The volume per atom of Al2InAs2P (Imm2) is calculated at several values of biaxial strain in the (010) plane with PET-MAD-S 1.6 in UPET 0.3.1, until it reaches 23.365 Å³ to within 0.080 Å³. Runs can be carried out at -2.4, -1.2, 0, +1.2 and +2.4 %, and nowhere in between.

A first run at 0 % yields 23.762 Å³.
At this stage the result is too high. It is known that stretching a crystal usually gives it more volume, so the search moved to −1.2 %, which gave 23.379 Å³.
As this is within the tolerance around the target, the search ends.